Adjusting the pressure to set the lattice parameter a of GeSnS2 (Pmn2_1)

Using rVV10 in the unnamed code, we look for the pressure at which the lattice parameter a of GeSnS2 (Pmn2_1) equals 3.8590 Å to within 0.0050 Å. We can run the calculation at 0, 2, 4 and 8 GPa, and at no other setting.

A first run at 2 GPa yields 3.8736 Å. The result so far is too high, and pressure usually shortens the lattice parameters. On that basis the search continues with 4 GPa, which returns 3.8507 Å. This search finds no suitable setting. The results for 2 GPa and 4 GPa lie on opposite sides of 3.8590 Å, and neither is within the tolerance. The nearer is 4 GPa, at 3.8507 Å. If the result changes linearly between them, the target corresponds to about 3.3 GPa.